We want to find the strain along [010] under uniaxial stress at which Sr2MnO3 (Immm) has a maximum atomic spin moment of 3.101 μB, within 0.005 μB. The runs are done with MS1 in VASP. We did not relax the structures again, since they had already been relaxed with r2SCAN. Keep in mind that calculations are available only at -0.5, 0, +0.5 and +1 %, so the answer has to be one of these settings.

The first run, at 0 %, gives 3.144 μB.

This is too high, and one run does not tell us which way to go. A second run at +0.5 % gives 3.181 μB.

Drawing a straight line through the last two results, we expect the target at about −0.58 %. The nearest setting we can use is −0.5 %, and it gives 3.104 μB.

This meets the target of 3.101 μB within the tolerance, so no further runs are needed.